The aim is to find the biaxial strain in the (001) plane at which the Fermi velocity of ZrAs (rock salt) comes to 7.330 ×10⁵ m/s, within 0.010 ×10⁵ m/s, using PBEsol calculations in VASP. The accessible settings are limited to 0, +0.5, +1 and +1.5 %, and no intermediate values can be run.

At +0.5 %, the first run gives 7.299 ×10⁵ m/s. To find the direction, a second run is made at +1.5 %, because the first value is too low. The result is 7.151 ×10⁵ m/s. A run on the other side, at 0 %, follows because the last step led away from the target. It gives 7.373 ×10⁵ m/s. None of the available settings gives a result within the tolerance. The target of 7.330 ×10⁵ m/s falls between the results of the neighbouring settings 0 % and +0.5 %. +0.5 % is the closer of the two, with 7.299 ×10⁵ m/s, and a straight line between both results meets the target at about +0.29 %.

Listed in the following table are all runs, in the order they were made.

```json
[
  {"strain (%)": 0.5, "mean Fermi velocity (×10⁵ m/s)": 7.299},
  {"strain (%)": 1.5, "mean Fermi velocity (×10⁵ m/s)": 7.151},
  {"strain (%)": 0, "mean Fermi velocity (×10⁵ m/s)": 7.373}
]
```